Target volume per atom within a set of crystals with the cubic perovskite structure

Among 11 crystals with the cubic perovskite structure, one is sought whose volume per atom equals 17.3 Å³ to within 0.9 Å³. Calculations with LAK in VASP 6.6.1 are made for a single candidate at a time.

Each candidate's mean atomic mass is known beforehand and is given in the table below.

```
candidate  mean atomic mass (u)
LiCdCl3                   45.14
CaHfO3                    53.31
KCuCl3                    41.80
CsHgBr3                  114.64
SrNbO3                    45.70
CsMgF3                    42.84
CsCdH3                    49.67
CsCdBr3                   97.01
SnPbO3                    74.78
SrHfSe3                  100.60
AlInO3                    37.96
```

For crystals with the cubic perovskite structure, previous results indicate that the volume per atom is mostly larger where the mean atomic mass is higher, and the search makes use of this. The search starts with CsMgF3, which gives 14.8 Å³. This is too low, so a crystal with a higher mean atomic mass comes next: CsCdH3, whose mean atomic mass is 49.67 u. It gives 16.8 Å³. The result is within tolerance of the target, which identifies this as the crystal sought.